Which uniaxial strain along z gives CdGa2Te4 (I-4) the wanted pressure

This search looks for the uniaxial strain along z at which the pressure of CdGa2Te4 (I-4) comes to 0.79 GPa, within 0.04 GPa, using PBEsol in the unnamed code. The available runs cover -3, -2.25, -1.5 and -0.75 % and no other settings.

At -3 %, the first calculation yields 1.07 GPa. The value so far is too high. Since stretching a crystal lowers the pressure in it, the search moves to -1.5 %, which gives 0.51 GPa. A straight line through the two latest results meets the target near -2.25 %, so the next run uses -2.25 % and returns 0.78 GPa. The result matches the target of 0.79 GPa within the tolerance, and the search stops after three runs.

The table below gives each run in turn, in the order in which it was made.

```
strain (%)	pressure (GPa)
-3	1.07
-1.5	0.51
-2.25	0.78
```